Among 13 crystals that contain cadmium, one with a mean nearest-neighbour distance of 2.154 Å, within 0.040 Å, is sought. Candidates are calculated one at a time with PBE+D3 in SIESTA.

Known for all candidates is the mean atomic mass, listed here:

| candidate | mean atomic mass (u) |
|---|---|
| Sr5CdO6 (Pmmm) | 54 |
| CdS (zinc blende) | 72 |
| Cd2TeSe (P-4m2) | 108 |
| MgCdHgTe3 (C222) | 120 |
| Cd2SnO4 (Pbam) | 58 |
| Cd2PI (R3m) | 96 |
| Zn5CdSeS5 (P3m1) | 57 |
| Li2CdGeO4 (C222_1) | 33 |
| CaCdC2O6 (R-3) | 27 |
| CdI2 (R-3m) | 122 |
| Zn2CdO3 (Cm) | 49 |
| ZnCdSe2 (P3m1) | 84 |
| Na6CdI8 (Fm-3m) | 84 |

For crystals that contain cadmium, earlier results show that the mean nearest-neighbour distance is mostly larger when the mean atomic mass is higher, so the next candidate is chosen with that in mind.

The first candidate is Cd2PI, and its mean nearest-neighbour distance comes out as 2.616 Å.

Too high, so the search moves to a lower mean atomic mass. Cd2SnO4, at 58 u, gives 2.168 Å.

Its result matches the target of 2.154 Å within the tolerance, and the search stops after two runs.